The task is to find the shear strain between [100] and [001] at which TiNbVN3 (Imm2) has a mean nearest-neighbour distance of 2.060 Å, within 0.001 Å, using PBEsol in VASP. Calculations are available only at 0, +1.12, +2.25 and +3.38 %.

At 0 %, the first run gives 2.077 Å. At the first setting, which lies at one end of those available, the value is too high. It follows that the next candidate is +1.12 %. This run gives 2.069 Å.

The last two runs, joined by a straight line, point to about +2.4 %. At +2.25 %, the nearest available setting, the value is 2.060 Å. The result is within the tolerance, and no further run is needed.